This search targets an entropy at 298 K of 9 J/(K·mol of atoms) (within 1 J/(K·mol of atoms)) for BP (zinc blende), varying the share of P replaced by Sb. All runs use PBEsol in VASP. Runs can be performed at 0, 25, 50, 75 and 100 %, but not at any intermediate setting.

At 100 %, the first result is 21 J/(K·mol of atoms).

A value that is too high at an end setting leaves only one direction open. Moving that way, we try 50 % next and find 16 J/(K·mol of atoms).

Not far enough yet. Continuing to 25 % gives 13 J/(K·mol of atoms).

The trend is right but the step was too short, so we run at 0 % and get 10 J/(K·mol of atoms).

This lies within the tolerance, which completes the search.

Here is the full list of runs, in the same order as they were made.

```
share replaced (%)  entropy at 298 K (J/(K·mol of atoms))
100                                                    21
50                                                     16
25                                                     13
0                                                      10
```